**Finding the share of Al replaced by In at which MgAl (R-3m) reaches a target volume per atom**

At which share of Al replaced by In the volume per atom of MgAl (R-3m) comes to 19.135 Å³, within 0.200 Å³, is settled here by calculations with PBEsol in the unnamed code. Within this work, runs are possible at 0, 25, 50, 75 and 100 % and at no other settings.

At 100 %, the first run yields 22.964 Å³. A value that is too high at an end of the range leaves just one direction to go. So the search moves to 50 %. This run gives 21.121 Å³.

The direction was right but the step too small, so the run continues further at 25 %, which yields 20.149 Å³. Moving on in the same direction, the next run is at 0 % and gives 19.114 Å³. Here the tolerance is met, and the search stops after four runs in total.